At which share of Te replaced by Se does the formation energy of GaTlTe2 (I4/mcm) reach -0.5345 eV/atom, within 0.0100 eV/atom? Calculations with PBEsol in the unnamed plane-wave code are used to answer this. Calculations are available at 0, 25, 50, 75 and 100 % and at no other settings.

At 50 %, the starting point, the result is -0.4203 eV/atom.

This is too high. Since a single run does not show in which direction to move, a second run is made at 75 %. It gives -0.4738 eV/atom.

That step was in the right direction, though too short. Going on to 100 % gives -0.5349 eV/atom.

Here the result agrees with the target of -0.5345 eV/atom to within the tolerance, and the search closes after three runs.

By interpolation between the runs, a value of exactly -0.5345 eV/atom lies at about 99.8 %.